We look for the pressure at which ScInN2 (R-3m) has a minimum optical phonon frequency of 145.71 cm⁻¹. A deviation of up to 0.60 cm⁻¹ is accepted. Each run is a PBEsol calculation with the unnamed code. Only the settings 0, 2, 4 and 6 GPa are available for runs.

We start at 0 GPa. The result is 133.27 cm⁻¹. Run one sat at the edge of the available settings. The value it gave was too low. So the search can only move one way from here. Next up is 4 GPa, which gives 141.69 cm⁻¹. A linear estimate from the last two points puts the target near 5.9 GPa. We run 6 GPa, the closest setting. It gives 145.60 cm⁻¹. The result falls within the tolerance. The search is done, with three runs in total.